The volume per atom across crystals of space group P3m1 and the search for a target value

The question: which of 14 crystals of space group P3m1 has a volume per atom of 30.3 Å³, within 0.4 Å³? The volume per atom is calculated with PBE+D3(BJ) in VASP, one candidate at a time.

We already know the mean atomic mass of every candidate. It is listed below:

| candidate | mean atomic mass (u) |
|---|---|
| CdHgSeS | 106.0 |
| Hf2W2TeSe7 | 117.1 |
| Ga3InTeSe3 | 86.1 |
| TaMo3Se2S6 | 68.3 |
| GaTlTeSe | 120.2 |
| HfSn3SeS7 | 69.8 |
| TiSn3Se6S2 | 78.5 |
| Sn4Te4SeS3 | 96.7 |
| TaPI | 112.9 |
| Zn8Se3S5 | 57.5 |
| Sn4Te2Se5S | 96.4 |
| ZrPbN2 | 81.6 |
| BeCdHgTe3 | 117.5 |
| TiMoTeS3 | 61.3 |

Earlier results on crystals of space group P3m1 help here. Where the mean atomic mass is higher, the volume per atom is mostly larger. The next candidate is chosen on this basis.

The search begins with TiSn3Se6S2, which gives 23.8 Å³.

Below the target, so we move to a higher mean atomic mass. TaPI (112.9 u) yields 22.2 Å³.

The rule of thumb does not hold for TaPI. Its result moved away from the target. Clearly, the mean atomic mass is not the only factor. We are below the target. We pick a crystal with a higher mean atomic mass. That is GaTlTeSe, with 120.2 u, and it gives 30.2 Å³.

This crystal is the one sought. The search took three runs.